The aim is to identify one of 11 crystals of space group Fm-3m with a formation energy of -2.386 eV/atom, accurate to 0.100 eV/atom, and MACE-MPA-0 calculations in MACE are carried out candidate by candidate.

For each of the candidates, the mean nearest-neighbour distance has already been calculated in earlier work, and these values are collected in the table below.

```
candidate  mean nearest-neighbour distance (Å)
AlFe3                                   2.5025
Ca2ZrTiO6                               2.1402
K2NbBiO6                                2.2132
AuW3                                    2.7880
Ca2CuOsO6                               2.1025
K2TeBr6                                 2.9866
YNbPb2O6                                2.2267
NaSr2IO6                                2.1280
NaTa2BiO6                               2.1817
Ba2TaAlO6                               2.1690
Li3Au                                   2.7284
```

Among crystals of space group Fm-3m, earlier results indicate that a larger mean nearest-neighbour distance mostly goes together with a higher formation energy, which served as a guide in selecting the next candidate. Ca2ZrTiO6 is taken as the first candidate and yields -3.220 eV/atom. Because the last value is too low, YNbPb2O6 is chosen next for its larger mean nearest-neighbour distance of 2.2267 Å, yielding -2.333 eV/atom. This crystal is therefore the one that was sought, and the search ended there.